### Tuning the uniaxial stress of CdSnO3 (C2/m) through the strain along [010] under uniaxial stress

We searched for the strain along [010] under uniaxial stress that gave CdSnO3 (C2/m) a uniaxial stress of -3.5 GPa, within 0.4 GPa. The calculations used PBE in VASP 6.6.1. The answer had to come from runs at -2.4, -1.2, +1.2 and +2.4 %. Those were the only settings allowed.

At +1.2 %, the first run gave 1.9 GPa. More stretching needs more tensile stress. The value so far was too high, so this fixed the side to search. We ran -2.4 % and obtained -4.3 GPa. The target lay between the results at -2.4 % and +1.2 %. So we tried -1.2 %, between them. It gave -2.1 GPa. -2.4 % and -1.2 % were neighbouring settings. The target of -3.5 GPa lay between their results. Neither result was within the tolerance. The closer one was -2.4 %, at -4.3 GPa. A straight line between the two results reached the target at about -2.0 %.

All runs described above are collected here, in the order in which they were done.

| strain (%) | uniaxial stress (GPa) |
|---|---|
| 1.2 | 1.9 |
| -2.4 | -4.3 |
| -1.2 | -2.1 |